Suppose we need the band gap of TaVO5 (C2/m) to be 1.70 eV, within 0.01 eV. Calculations with PBE in GPAW tell us which biaxial strain in the (001) plane achieves this. Calculations are available only at the following settings: -1, 0, +1 and +2 %.

A first calculation at 0 % yields 1.64 eV. The value is below the target, but a single run does not show the direction, so we try +1 % next and obtain 1.56 eV. Drawing a straight line through the two most recent results, the target lies at roughly -0.8 %. At the nearest setting, -1 %, the result is 1.70 eV. With that, the target is met within the tolerance, and the search ends.